Searching crystals of space group Pm-3m that contain sulfur for a given Grüneisen parameter

The runs below search 11 crystals of space group Pm-3m that contain sulfur for one whose Grüneisen parameter is 1.920, allowing 0.050 either way. Each run covers one candidate and uses PBEsol in VASP. Earlier calculations give the bulk modulus for every candidate, as shown in the following table.

```
candidate,bulk modulus (GPa)
La4PS3,88.0
Li8TeS3,37.0
La4TeS3,79.7
La4P3S,82.7
Pb4SeS3,57.9
Li8SeS3,40.5
Sc4SN3,175.4
Ba4SeS3,44.8
Y3PbS4,87.6
BaCa3S4,56.0
CaMg3S4,72.8
```

The choice of candidates is guided by earlier results for crystals of space group Pm-3m that contain sulfur. In these, a higher bulk modulus has mostly come with a larger Grüneisen parameter.

First, Li8TeS3 is calculated. Its Grüneisen parameter is 1.292. To bring the result up, the search picks a crystal with a higher bulk modulus: La4PS3 (88.0 GPa). It gives 1.563. That is below the target. The next candidate therefore has a higher bulk modulus: Sc4SN3, at 175.4 GPa, which gives 2.418. The closest result in this search was 1.563, for La4PS3. According to the results and the rule used to choose candidates, the wanted crystal would need a bulk modulus between 88.0 GPa and 175.4 GPa. Among the candidates not yet tried, none lies in that range, so the search closes without a match.